At which share of Se replaced by S does the volume per atom of SnSe (rock salt) reach 26.451 Å³, within 0.100 Å³? This is answered by calculations with SevenNet-0 in SevenNet 0.13.0. The admissible settings are 0, 25, 50, 75 and 100 %, and no values between them are computed.

The search starts at 0 %. The result there is 27.796 Å³.

An extreme setting was used first, and the value it produced is above the target. Because no setting lies further out, the search proceeds inward to 50 %, which gives 26.423 Å³.

This meets the target of 26.451 Å³ within the tolerance. The search is complete.

Interpolation between the calculated points puts exactly 26.451 Å³ near 49.0 %.